So, for AlN (wurtzite), we're looking for the biaxial strain in the (0001) plane where the minimum direct gap comes out at 5.427 eV, within 0.020 eV. Each run is a G0W0@PBE calculation in ABINIT 10.8.3. These calculations start from structures relaxed earlier with another method, namely PBEsol. The runs available to us cover -0.5, 0, +0.5 and +1 %, and nothing in between.

The first run, at 0 %, gives 5.652 eV. Higher than we want. A single run can't show the direction, so we take +1 % next and get 5.418 eV. So +1 % is our answer, with 5.418 eV, found in two runs.